# Finding the strain along [110] under uniaxial stress that gives SiO2 (rutile) the wanted minimum direct gap

At which strain along [110] under uniaxial stress does the minimum direct gap of SiO2 (rutile) reach 5.410 eV, within 0.010 eV? To answer this I ran calculations with AM05 in SIESTA. The crystal structures had been relaxed beforehand with PBEsol. Only the settings -3.6, -2.4, -1.2 and 0 % can be run, and no values in between.

I began at 0 %, which gave 5.229 eV. −1.2 % was tried next, because the first run, made at the end of the range of settings, gave a value that was too low and left candidates on one side only. It gave 5.336 eV. The last two runs, joined by a straight line, suggest about −2.0 %. At −2.4 %, the nearest setting available, the result was 5.416 eV. As this is within the tolerance, no further runs were needed. The search took three runs in total.